### Matching a target mean nearest-neighbour distance in Al3Co (R-3m) through the thickness of a film with (11-20) faces

Using PET-OMat-S in UPET, I searched for the thickness of a film with (11-20) faces at which Al3Co (R-3m) has a mean nearest-neighbour distance of 2.4902 Å, within 0.0005 Å. Keep in mind that calculations could only be done for 4.2, 5.6, 7 and 8.4 Å.

The first run, at 8.4 Å, gives 2.4914 Å. With the first run at the end of the range already too high, the search could only move one way. Running 5.6 Å gave 2.4853 Å. Between 5.6 Å and 8.4 Å the target is crossed, so 7 Å comes next. That gives 2.4902 Å. With that, the target is met within tolerance and no further runs are needed.